The aim was a band gap of 4.13 eV for LuYAl2O6 (P-3m1), to within 0.01 eV, by adjusting the biaxial strain in the (0001) plane. The calculations used r2SCAN in VASP. The crystal structures had been relaxed with PBE before these calculations. No settings other than -1.6, -0.8, 0, +0.8 and +1.6 % can be used for the runs.

At 0 %, the calculation gives 4.27 eV. Because the result is too high and the trend is not yet known, I ran a second calculation at +1.6 %. The result was 4.13 eV. With the result inside the tolerance, the search stops at this point.